To find out which pressure brought the lattice parameter a of HfSnO4 (Cmmm) to 6.750 Å (within 0.005 Å), I did a series of calculations in GPAW 26.7.0 with PBEsol. I was limited to runs at 0, 2.5, 5 and 7.5 GPa, so no intermediate settings were tried.

The starting point was 5 GPa, and the run there gave 6.723 Å. Since pressure usually shortens the lattice parameters and the current value was too low, the next run went to 2.5 GPa. That run gave 6.753 Å. This was within tolerance. The run at 2.5 GPa gave 6.753 Å, close enough to 6.750 Å, and the search took two runs. If one interpolates between the runs, 6.750 Å exactly would fall at about 2.75 GPa.